For a set of 9 films with (110) faces, the task is to find one with a density of states near the Fermi level of 0.57 states/eV per atom, within 0.02 states/eV per atom. Candidates are calculated one by one with r2SCAN in the unnamed code.

Values of mean nearest-neighbour distance from earlier calculations are collected for all candidates in the following table.

| candidate | crystal structure | film | mean nearest-neighbour distance (Å) |
|---|---|---|---|
| Fe3Co5Pt2(110) | – | 10 Å, Pt at the surface | 2.414 |
| TiNiGe2(110) | Pmn2_1 | 9.8 Å | 2.421 |
| TaNbRu2(110) | P4/mmm | 4.3 Å | 2.611 |
| Al2NiCu(110) | P4/mmm | 10.2 Å | 2.466 |
| Ti(110) | fcc | 8.6 Å | 2.781 |
| TaVC2(110) | P4/mmm | 4.4 Å | 2.058 |
| Ti2CN(110) | P4/mmm | 12.9 Å | 2.092 |
| Zr2AsN(110) | P4/mmm | 10.1 Å | 2.296 |
| Ti5Ru4W(110) | P4/mmm | 8.6 Å | 2.593 |

The choice was guided by earlier results for films with (110) faces, among which those with a larger mean nearest-neighbour distance mostly also have a higher density of states near the Fermi level. Ti5Ru4W(110) is calculated first, with a result of 0.83 states/eV per atom. The result is above the target, so we choose a crystal with a smaller mean nearest-neighbour distance, namely Fe3Co5Pt2(110) (2.414 Å). It gives 0.58 states/eV per atom. The search stopped here, since this crystal gives the required value within the tolerance.